Matching a target formation energy within a set of crystals of space group P4mm

Which of 9 crystals of space group P4mm has a formation energy of −0.7444 eV/atom, to within 0.0900 eV/atom? To answer this, the formation energy is calculated candidate by candidate with MACE-MPA-0, using MACE.

To guide the search, we use the mean atomic mass, which is known for each candidate and is shown below.

```
candidate,mean atomic mass (u)
Ta4CBr,136.0
KTaAlBiO6,55.2
CoPt2RuSi8,64.6
KTi2TaO6,41.2
TiTaNbRu9,102.6
Ta4BrN,136.3
PtRuSiGe,99.2
Hf3TiC2N2,79.4
Nb2Cr2CN,52.6
```

In earlier results for crystals of space group P4mm, those with a higher mean atomic mass have mostly shown a higher formation energy too, and the selection of candidates relies on this.

1. The search starts with TiTaNbRu9, whose formation energy is calculated to be −0.1639 eV/atom.
2. The result is above the target, so we continue with Hf3TiC2N2, a candidate with a lower mean atomic mass (79.4 u), and obtain −1.4181 eV/atom.
3. From the last two results on a straight line, the target lies at about 91.9 u in mean atomic mass. The run on PtRuSiGe (99.2 u) gives −0.3212 eV/atom.

In total, three runs were carried out, and the search ends without locating the wanted crystal. From the trend in the results and the guiding rule, its mean atomic mass ought to lie between 79.4 u and 99.2 u, but the remaining candidates all fall outside this window. The nearest value found belongs to PtRuSiGe and amounts to −0.3212 eV/atom.